**The volume per atom of WMoSe2S2 (Pm) as a function of biaxial strain in the (001) plane**

At which biaxial strain in the (001) plane does the volume per atom of WMoSe2S2 (Pm) come to 19.6 Å³, within 0.1 Å³? We answer this with rev-vdW-DF2 calculations in VASP. Runs are available at -3, -1.5, 0, +1.5 and +3 % and at no other setting.

A first calculation at 0 % gives 19.2 Å³. With the value too low, the study turns to the side that the physics favours, because stretching a crystal usually gives it more volume. It runs +3 % and obtains 20.0 Å³. From the last two runs, a linear estimate puts the target at about +1.5 %. The run at +1.5 %, the nearest available setting, returns 19.6 Å³. This falls inside the tolerance, and no further run is needed.